## Adjustment of biaxial strain in the (001) plane to reach a specified volume per atom for GeSn2C (P-4m2)

A target volume per atom of 22.9 Å³ for GeSn2C (P-4m2), within 0.1 Å³, is approached by varying the biaxial strain in the (001) plane, with each run computed using PET-OMat-S in UPET 0.3.1. Only the settings -2, -1, 0, +1 and +2 % were accessible to the calculations.

The first run, at 0 %, gives 22.6 Å³. The current value was too low. Given that stretching a crystal usually gives it more volume, a run at +2 % was carried out, and 23.1 Å³ was found. The target is estimated at roughly +1.2 % by a straight line through the last two points. The calculation is performed at the nearest available setting, +1 %, giving 22.9 Å³. The tolerance is therefore satisfied, and the search was completed after three runs.